### Determination of the pressure at which Zn2Al2O5 (P6_3/mmc) attains a prescribed minimum direct gap

At which pressure does the minimum direct gap of Zn2Al2O5 (P6_3/mmc) come to 2.75 eV, within 0.01 eV? Calculations with r2SCAN, carried out in VASP, are used to answer this. All calculations use crystal structures that had previously been relaxed with PBEsol. The settings for which runs can be made are limited to 0, 4, 8 and 12 GPa. Values between or beyond these cannot be calculated.

A first run is made at 0 GPa. It gives 2.67 eV.

The first run, at the extreme setting, gave a value that was too low, which leaves only one direction open. The run at 4 GPa comes next and yields 2.75 eV. This is within the tolerance, and the search ends here.